## Determination of the biaxial strain in the (001) plane at which FeP (Pnma) attains a target density

The biaxial strain in the (001) plane at which the density of FeP (Pnma) reaches 6.46 g/cm³, within 0.01 g/cm³, was sought by calculations at the PET-OMat-S level with UPET. Calculations can be performed only at the following settings: -1.5, -1, -0.5 and 0 %.

Initially, 0 % was used, and 6.37 g/cm³ was obtained.

So far the result is too low. It is known that stretching a crystal usually lowers its density. Accordingly, -1 % is chosen as the next setting, and 6.46 g/cm³ is obtained.

The target of 6.46 g/cm³ is thus met within the tolerance, and the search is ended after two runs.